Determination of the strain along [110] under uniaxial stress at which SiCO4 (I4_1md) attains a target volume per atom

The aim is to find the strain along [110] under uniaxial stress at which the volume per atom of SiCO4 (I4_1md) equals 9.457 Å³ to within 0.005 Å³. Calculations were performed with r2SCAN in VASP. The computed settings are restricted to -2.4, -1.2, 0, +1.2 and +2.4 %.

The initial calculation at +2.4 % yields 9.506 Å³.

It is known that stretching a crystal usually gives it more volume. As the value so far is too high, the next run used 0 % and yielded 9.459 Å³. This meets the target within the tolerance, so the search terminates.